Locating a wanted volume per atom among crystals of space group R3c

Which of the 8 crystals of space group R3c reaches a volume per atom of 12.87 Å³, within 0.30 Å³, follows from calculations with PBE in the unnamed code, run for one candidate at a time.

For every candidate, the mean atomic mass is already known and appears in the table.

```
candidate  mean atomic mass (u)
LaNbN3                       55
BiFeO3                       63
GaAsSe3                      76
LiTaO3                       47
PbZrO3                       69
ZnSnO3                       46
SnTeO3                       59
LiNbO3                       30
```

The search relies on a trend from earlier results for crystals of space group R3c: where the mean atomic mass is higher, the volume per atom is mostly larger as well.

A calculation for PbZrO3, the first candidate, gives a volume per atom of 14.83 Å³. That is too high, so the next candidate has a lower mean atomic mass: BiFeO3, with a mean atomic mass of 63 u. It gives 12.96 Å³. This crystal meets the target of 12.87 Å³, so no further candidate follows.